We want the biaxial strain in the (0001) plane at which Zn5Se4S (R3m) has a mean nearest-neighbour distance of 2.395 Å, to within 0.001 Å. To find it we run PBEsol in Quantum ESPRESSO at several settings. Only -0.5, 0, +0.5 and +1 % are available as settings for a run.

We start at 0 % and get 2.399 Å.

The value so far is too high. Since stretching a crystal usually moves its atoms apart, the next setting to try is -0.5 %, which gives 2.393 Å.

Between the neighbouring settings -0.5 % and 0 % the result passes through 2.395 Å, but neither run lands within the tolerance. The nearest is -0.5 % with 2.393 Å. A straight line between the two results puts the crossing at about -0.33 %. No setting is found.